### Searching among crystals that contain antimony for a target degree of spin polarisation near the Fermi level

The question in this part is which of 8 crystals that contain antimony has a degree of spin polarisation near the Fermi level of 71.1 %, within 1.0 %, where the degree of spin polarisation near the Fermi level is calculated for one candidate at a time with LDA in SIESTA. The crystal structures used here had already been relaxed with PBE before these calculations were carried out.

The table below lists the known mean atomic mass of all the candidates.

```
candidate          mean atomic mass (u)
FeSb (NiAs type)                   88.8
FeAgSnSb (Pmn2_1)                 101.0
CrSb (NiAs type)                   86.9
Ni3Sb (R-3m)                       74.5
Ba2VSbO6 (P4/mmm)                  54.3
Mn3Ni3SbP2 (P-6)                   58.3
CoAgSnSb (Pmn2_1)                 101.8
FeSb2 (Pnnm)                       99.8
```

Among crystals that contain antimony, previous results suggest that when the mean atomic mass is higher, the degree of spin polarisation near the Fermi level is mostly lower, so this relation was used to select candidates.

1. Starting with Mn3Ni3SbP2, the degree of spin polarisation near the Fermi level comes out as 53.0 %.
2. This is too low, so the next candidate should have a lower mean atomic mass: Ba2VSbO6, with a mean atomic mass of 54.3 u, which gives 71.6 %.

As this falls within the allowed deviation from 71.1 %, this crystal is the one that was sought, and the search stopped here.